## Films that contain oxygen: finding a match for a target ionisation energy

We're looking among 11 films that contain oxygen for one with an ionisation energy of 8.1 eV, to within 0.1 eV. We work through them one by one, using HSE06@PBE in GPAW 26.7.0. The structures themselves were relaxed beforehand with PBEsol. For each candidate, the band gap is already known from earlier calculations, as shown in the table.

```json
[
  {"candidate": "MgO2(11-20)", "crystal structure": "R-3m", "film": "4.8 Å", "band gap (eV)": 3.67},
  {"candidate": "MgBeO2(11-20)", "crystal structure": "P3m1", "film": "13.5 Å", "band gap (eV)": 5.00},
  {"candidate": "Bi2SeO2(101)", "crystal structure": "I4/mmm", "film": "7.4 Å", "band gap (eV)": 2.55},
  {"candidate": "MgZn3O4(010)", "crystal structure": "Cm", "film": "6.5 Å", "band gap (eV)": 3.56},
  {"candidate": "Y2O3(0001)", "crystal structure": "R-3c", "film": "12.5 Å", "band gap (eV)": 3.67},
  {"candidate": "Lu2Si2O7(110)", "crystal structure": "C2/m", "film": "15.8 Å", "band gap (eV)": 5.95},
  {"candidate": "AlInO3(10-10)", "crystal structure": "P6_3/mmc", "film": "8.5 Å", "band gap (eV)": 3.03},
  {"candidate": "Mg2Cd3O5(110)", "crystal structure": "–", "film": "9 Å, Mg at the surface", "band gap (eV)": 2.14},
  {"candidate": "SiGeO4(001)", "crystal structure": "P2_1/c", "film": "4.7 Å", "band gap (eV)": 6.26},
  {"candidate": "MgGeO3(100)", "crystal structure": "Pnma", "film": "10.3 Å", "band gap (eV)": 3.75},
  {"candidate": "LaNbO4(010)", "crystal structure": "C2/c", "film": "17.1 Å", "band gap (eV)": 5.55}
]
```

In films that contain oxygen, the trend from earlier results is that the ionisation energy is mostly higher where the band gap is larger. We'll let that guide the choice.

The first candidate is Bi2SeO2(101), which gives 5.3 eV.

Too low. Next is MgBeO2(11-20), whose band gap is larger at 5.00 eV, and it gives 6.5 eV.

This is too low. A crystal with a larger band gap is next. This is SiGeO4(001), with a band gap of 6.26 eV. It gives 9.6 eV.

Fitting a straight line through the last two results, we'd want a band gap of roughly 5.65 eV. LaNbO4(010) comes closest among the rest at 5.55 eV. It gives 8.1 eV.

That matches the target of 8.1 eV within the tolerance, so this crystal is the one we wanted.